Aim of this series: the pressure giving Nb2WS6 (P-6m2) a density of 5.600 g/cm³ within 0.010 g/cm³, found from runs with r2SCAN+D3(BJ) in VASP. Runs were possible only at 0, 0.5, 1, 1.5 and 2 GPa.

The series began at 0 GPa, with a result of 5.374 g/cm³.

So far the result was too low. It is known that pressure raises the density. On that basis 0.5 GPa was chosen next. It gave 5.436 g/cm³.

A linear estimate placed the target at about 1.82 GPa. The run was made at 2 GPa instead, as the nearest possible setting, and gave 5.594 g/cm³.

This result was close enough to the target of 5.600 g/cm³, within the tolerance, and the search was finished.